We search 11 films with (110) faces for an ionisation energy of 3.4 eV, within 0.2 eV, and calculate the ionisation energy for one candidate at a time with r2SCAN in the unnamed code.

From earlier calculations, I already know the mean nearest-neighbour distance of every candidate:

```
candidate        crystal structure                    film  mean nearest-neighbour distance (Å)
Li2S(110)             antifluorite                  10.1 Å                                 2.41
ZrCoBi(110)           half-Heusler                   6.6 Å                                 2.58
ScN(110)               zinc blende                   6.8 Å                                 2.04
GeSn4Te5(110)                   I4                  13.9 Å                                 2.92
BaSrBiCl(110)               P4/mmm                  13.2 Å                                 3.27
Mg2As2O7(110)                 C2/m                  15.5 Å                                 1.74
Rb2Se(110)            antifluorite                  17.2 Å                                 3.43
YPO4(110)                 I4_1/amd                   4.9 Å                                 1.66
In2SbP(110)                      –  8 Å, Sb at the surface                                 2.59
Ga2Ag2TeS3(110)                  –  8 Å, Te at the surface                                 2.38
Mg2SbN3(110)                Cmc2_1                  15.4 Å                                 1.99
```

Among films with (110) faces, a larger mean nearest-neighbour distance mostly goes with a lower ionisation energy, according to earlier results. This guides which candidate I pick next.

We start with Ga2Ag2TeS3(110), whose ionisation energy comes out at 5.8 eV. With the result above the target, we turn to a larger mean nearest-neighbour distance. The candidate BaSrBiCl(110) has a mean nearest-neighbour distance of 3.27 Å and gives 3.3 eV. This matches 3.4 eV within the tolerance, so the search ends here after two runs.